### Finding the pressure that gives ZrNbCN (R3m) a target lattice parameter c

The question addressed here is what pressure gives ZrNbCN (R3m) a lattice parameter c of 15.54 Å, to within 0.02 Å. Each step is a calculation with MACE-MPA-0, carried out in MACE. The available settings are limited to 0, 2.5, 5 and 10 GPa.

Run 1 is at 0 GPa and gives 15.67 Å. The current value is too high, and pressure usually shortens the lattice parameters. The search therefore continued with 2.5 GPa, which produced 15.63 Å. Drawing a straight line through the last two results puts the target near 8.1 GPa. At 10 GPa, the nearest setting available, the value is 15.51 Å. The target lies between the results at 2.5 GPa and 10 GPa, so 5 GPa, between the two, is tried next. It gives 15.59 Å. Between the neighbouring settings 5 GPa and 10 GPa the result passes through 15.54 Å, but no available setting lands within the tolerance. The best is 10 GPa, which gave 15.51 Å. By linear interpolation the target would be reached at about 8.1 GPa.